Determination of the number of layers that yields a prescribed mean nearest-neighbour distance in GaSe (P-6m2)

Calculations with MACE-MPA-0+D3(BJ) in MACE are used to find the number of layers for which GaSe (P-6m2) attains a mean nearest-neighbour distance of 2.4536 Å, to within 0.0005 Å. The settings considered here are restricted to 1, 2, 3 and 4 layers.

The search is begun at 1 layer, where 2.4638 Å is found. Since the result at the outermost setting already exceeded the target, only settings on one side were left. The calculation was then repeated with 2 layers, which gave 2.4575 Å. Since the target was approached but not reached, the setting is moved further, to 3 layers, resulting in 2.4548 Å. The change was in the correct direction but insufficient. A run further on, at 4 layers, yields 2.4534 Å. This lies within the tolerance, and the search was concluded after four runs.

For reference, the runs discussed above are collected in the table below in the sequence in which they were carried out.

| layers | mean nearest-neighbour distance (Å) |
|---|---|
| 1 | 2.4638 |
| 2 | 2.4575 |
| 3 | 2.4548 |
| 4 | 2.4534 |